Finding a crystal with the right band gap among crystals that contain bromine

We want to find, among 11 crystals that contain bromine, a crystal with a band gap of 2.30 eV, allowing 0.10 eV either way. The band gap is calculated for one candidate after another with optB88-vdW in CP2K 2026.2.

From earlier calculations, we already know the mean nearest-neighbour distance of each candidate. They are listed here.

```
candidate    structure  mean nearest-neighbour distance (Å)
ZrHfBr7Cl           P1                               2.5364
Cs2SnBr5Cl        I4mm                               2.9001
Ti3Br4Cl2F6       C2/m                               2.1133
HfBrN             Pmmn                               2.3292
WMoBr4O4            Pm                               2.0628
BaIBr             P3m1                               3.3153
Cs2SeBrF6        Fm-3m                               2.3343
CdGe2Br6         P-3m1                               2.8516
RbBr         rock salt                               3.4441
Cs3BrCl2         P-3m1                               3.6031
HfTiBrN2Cl          Pm                               2.2189
```

When we look at earlier results for crystals that contain bromine, a larger mean nearest-neighbour distance tends to go with a larger band gap. That gives us a sensible way to choose.

1. The first candidate is BaIBr, and its band gap comes out as 3.77 eV.
2. To bring the value down toward the target, we try CdGe2Br6, with a smaller mean nearest-neighbour distance of 2.8516 Å. The result is 2.20 eV.

This is within the tolerance of the target, so this crystal is the one we were looking for.